## A crystal with the chosen mean nearest-neighbour distance among crystals of three elements

This entry searches 10 crystals of three elements for one with a mean nearest-neighbour distance of 2.405 Å, allowing 0.020 Å. I calculate candidates in turn with PBE+D3(BJ), using VASP 6.6.1. The mean atomic mass of each candidate is already known and is listed below.

```
candidate,mean atomic mass (u)
Sn3SeS5 (Cm),66.16
TaWS4 (P-6m2),82.17
GaCuCl4 (C2/m),45.84
BiSbSe3 (Pnma),113.53
Ni3CuI8 (C2/m),104.57
CdIBr (P3m1),106.40
TiTeSe (P-3m1),84.81
Bi4Te3S3 (R3m),131.49
AlPS4 (P222),31.03
Cd2AsCl (R3m),83.80
```

Earlier results for crystals of three elements show that those with a higher mean atomic mass mostly have a larger mean nearest-neighbour distance. This guides the choice of the next candidate.

First candidate: AlPS4, with a mean nearest-neighbour distance of 2.098 Å. Since the value is too low, a higher mean atomic mass is needed. Sn3SeS5 has 66.16 u and gives 2.593 Å. The last two results, on a straight line, call for a mean atomic mass near 52.82 u. GaCuCl4 comes closest with 45.84 u and gives 2.395 Å. This is the crystal that was looked for, so the search ends here.